In this exercise we look for the pressure at which Fe6TeSe5 (R32) has a maximum atomic spin moment of 2.740 μB, within 0.020 μB. The calculations are done with PBE in VASP. Only the settings 0, 2, 4 and 8 GPa are open to calculation, so the search proceeds over this list alone.

At 8 GPa, the starting point, the result is 2.297 μB.
The value from the first run, made at an extreme setting, is too low. Because no setting lies further out on that side, the search must turn toward the others, and the next run, with 2 GPa, gives 2.657 μB.
From a linear estimate through the last two runs, the target should lie near 0.6 GPa. The closest setting on offer is 0 GPa, which gives 2.742 μB.
This falls within the tolerance, and with it the search ends after three runs in all.